Picking out one of the crystals of space group Imm2 that contain bromine by its formation energy

The task: find, among 11 crystals of space group Imm2 that contain bromine, a crystal whose formation energy is −0.306 eV/atom, within 0.050 eV/atom. Each candidate gets its own PBEsol calculation in VASP. Below we list the mean atomic mass of the candidates, known beforehand.

| candidate | mean atomic mass (u) |
|---|---|
| CsRbSnI5Br | 117 |
| Mg4Cr4P4Br3Cl | 44 |
| Na2Li2AgBr2Cl3 | 43 |
| Na3LiAgBr2Cl3 | 45 |
| CsRbGeI5Br | 112 |
| Rb2TiBr2Cl4 | 58 |
| NaLi3AgBr2Cl3 | 42 |
| CsRbPbI5Br | 127 |
| CsRbGa2BrCl5 | 61 |
| In2BiBr | 130 |
| CsRbSiI5Br | 107 |

Earlier results on crystals of space group Imm2 that contain bromine point to a trend: where the mean atomic mass is higher, the formation energy is mostly higher. This trend guides the choice. For CsRbGeI5Br, our first candidate, the formation energy is −1.026 eV/atom. The value is too low. Next comes In2BiBr, whose mean atomic mass of 130 u is higher, and it gives −0.278 eV/atom. That value matches the target, −0.306 eV/atom, and the search ends after two runs.